The aim was to find the biaxial strain in the (001) plane that brings the strain normal to the plane of Si3SnO8 (Pmmm) to 0.5 %, within a tolerance of 0.1 %, on the basis of CHGNet 0.3.0 calculations carried out in the chgnet package. Runs can be carried out only at -2, -1, +1 and +2 %, with no intermediate settings.

We began at +1 %, which yields -0.3 %.

It is known that a crystal that is stretched in a plane usually gets thinner across it. As the value reached so far is too low, the search moves to the side this points to, where -2 % gives 0.5 %. With this result inside the tolerance, the search stops, having taken two runs in total.